Among 11 indium-doped crystals, one with a change in volume per atom of 2.59 % is sought. The tolerance is 0.20 %. Calculations use PBEsol in VASP 6.6.1 and cover one candidate per run. Input data: the distance to the site's neighbours of each candidate, from earlier calculations.

```
candidate,crystal structure,defect,mean distance to neighbours (Å)
PtSn,NiAs type,"In-doped, cell of 32 atoms",2.7676
Li2PtH4,I4/mmm,"In-doped, cell of 28 atoms",1.7747
TiMoN2,P-6,"In-doped, cell of 36 atoms",2.2190
Si2SnO6,C2,"In-doped, cell of 36 atoms",2.0254
MgO,rock salt,"In-doped, cell of 32 atoms",2.2533
Sn4TeS7,R3m,"In-doped, cell of 24 atoms",2.6288
Zn2Al3GaO8,R-3m,"In-doped, cell of 28 atoms",2.0852
ZnO,zinc blende,"In-doped, cell of 32 atoms",2.0899
Ba5Al5Pb,P-6m2,"In-doped, cell of 33 atoms",2.8258
Si2GeN4,P2_1/m,"In-doped, cell of 28 atoms",2.0211
HfZnCu2Se4,I-4,"In-doped, cell of 32 atoms",2.7135
```

For indium-doped crystals, earlier results link the distance to the site's neighbours to the change in volume per atom. A larger distance to the site's neighbours mostly means a smaller change in volume per atom. Candidates are chosen accordingly.

First, In-doped Li2PtH4 is tried. Its change in volume per atom is 7.63 %. The value lies above the target. So the next candidate should have a larger distance to the site's neighbours. In-doped HfZnCu2Se4 is chosen, at 2.7135 Å. Its result is 1.74 %. Linear estimate: distance to the site's neighbours of about 2.5780 Å. Nearest remaining candidate: In-doped Sn4TeS7, at 2.6288 Å. Result: −0.81 %. The rule of thumb fails for In-doped Sn4TeS7. Its result lies further from the target. Other factors besides the distance to the site's neighbours matter. Since the value is too low, In-doped ZnO follows. Its distance to the site's neighbours of 2.0899 Å is smaller. The calculation gives 2.57 %. This crystal is the one sought. The search ends after four runs.